The aim is to identify which of 10 crystals of three elements has a band gap of 2.553 eV, within 0.100 eV. The band gap is calculated for one candidate at a time with PBEsol+D3(BJ) in GPAW 26.7.0. The crystal structures used here had previously been relaxed with LDA. The candidates and their previously known mean atomic masses are as follows.

| candidate | structure | mean atomic mass (u) |
|---|---|---|
| Na2Zn3Te4 | P-43m | 83.61 |
| MgZn2S3 | Cc | 41.87 |
| SiGeO4 | Pmma | 27.45 |
| KLaO2 | R-3m | 52.50 |
| GaIn2P3 | P3m1 | 65.38 |
| Lu2SiGe | Pmn2_1 | 112.66 |
| AlGa2Sb3 | P3m1 | 88.62 |
| Ga5As4P | I-4 | 67.93 |
| Mg2ZnO3 | P2_1/m | 27.00 |
| Li2Zn3Te4 | P-43m | 80.05 |

For crystals of three elements, earlier results indicate that the band gap is mostly smaller where the mean atomic mass is higher. The candidates are chosen on this basis. The search begins with GaIn2P3, giving 0.674 eV. As the last result is too low, SiGeO4, with a lower mean atomic mass (27.45 u), was calculated next and gave 4.241 eV. Joining the last two results by a straight line, the target corresponds to a mean atomic mass of approximately 45.40 u. The calculation for MgZn2S3, the nearest remaining candidate at 41.87 u, gave 2.569 eV. This is within the tolerance of the target, so this crystal is the one sought, and the search was ended after three runs.